**The effective hole mass of WMoTe2S2 (Cm) as a function of the biaxial strain in the (100) plane**

Using Quantum ESPRESSO with rev-vdW-DF2, we search for the biaxial strain in the (100) plane at which the effective hole mass of WMoTe2S2 (Cm) comes to 1.39 mₑ within 0.03 mₑ. Runs can be carried out at -0.75, 0, +0.75 and +1.5 % but not in between or beyond these settings.

At 0 %, the starting point, the result is 1.46 mₑ.

Since the result is too high and the direction is not yet known, a second run at -0.75 % is needed. It yields 1.75 mₑ.

The result went in the wrong direction. A run at +1.5 %, on the other side, gives 1.18 mₑ.

A straight line through the last two runs reaches the target at about +0.67 %. The nearest available setting is +0.75 %, which gives 1.29 mₑ.

Settings 0 % and +0.75 % are neighbours, and the target of 1.39 mₑ lies between their results. Both are outside the tolerance, so the search ends here without success. Of the two, 0 % is closer, at 1.46 mₑ. Joining the two results with a straight line suggests the target would be reached at about +0.31 %.

The runs discussed so far are gathered below, listed in the sequence in which they were done.

\begin{tabular}{lr}
\hline
strain (\%) & hole mass (mₑ) \\
\hline
0 & 1.46 \\
-0.75 & 1.75 \\
1.5 & 1.18 \\
0.75 & 1.29 \\
\hline
\end{tabular}